Determination of the thickness of a film with (100) faces at which WO3 (P4/ncc) reaches a specified ionisation energy

The aim is to determine the thickness of a film with (100) faces for which WO3 (P4/ncc) attains an ionisation energy of 8.552 eV, within a tolerance of 0.010 eV. The calculations are carried out in GPAW with PBEsol. Calculations are available only at the following settings: 5.3, 7.9, 10.5 and 13.2 Å.

The first run, at 5.3 Å, gives 8.397 eV. At the extreme setting used first, the value was too low. This leaves only the settings on one side to be tried. The run at 7.9 Å gives 8.553 eV. This lies within the tolerance around the target of 8.552 eV, and the search ends after two runs.